At what biaxial strain in the (0001) plane does the minimum direct gap of CdPSe3 (R-3) equal 1.88 eV to within 0.02 eV? This is determined by r2SCAN+D3(BJ) calculations in GPAW. The set of permitted settings is restricted to -2, -1, 0, +1 and +2 %.

Run 1: at 0 %, result 1.96 eV. The value is above the target. To find which way the setting must move, a second run is made at +1 %, which gives 1.87 eV.

The tolerance is met, and no further runs are needed. The search took two runs. Exact 1.88 eV: about +0.89 %, by interpolation between runs.